### A crystal with the wanted mean nearest-neighbour distance among crystals that contain cadmium

Question: which of 8 crystals that contain cadmium has a mean nearest-neighbour distance of 2.4587 Å, within 0.0500 Å? The mean nearest-neighbour distance is calculated for one candidate at a time, with MS-B86bl in VASP.

For each candidate the table gives the mean atomic mass, which is known beforehand.

```
candidate	structure	mean atomic mass (u)
CdCN2	R-3m	38.11
CdSe	R3m	95.69
ZnCd2C3N6	C2/m	34.19
NaCdF3	cubic perovskite	38.48
CdTe	rock salt	120.00
CdHgSeS	P3m1	106.01
RbCdF3	cubic perovskite	50.97
CdTe	zinc blende	120.00
```

For crystals that contain cadmium, earlier results link a higher mean atomic mass with a larger mean nearest-neighbour distance in most cases. Candidates are picked with this in mind.

Beginning with ZnCd2C3N6 gives 1.5119 Å. To bring the value up, CdSe is chosen (mean atomic mass 95.69 u, higher). Result: 2.6753 Å. Since the value is too high, a crystal with a lower mean atomic mass is chosen next. This is NaCdF3, with 38.48 u, and it gives 2.4072 Å. The last two results, joined by a straight line, point to a mean atomic mass of about 49.47 u. Taking RbCdF3, at 50.97 u, gives 2.4494 Å. This is the crystal that was looked for, so the search stops here.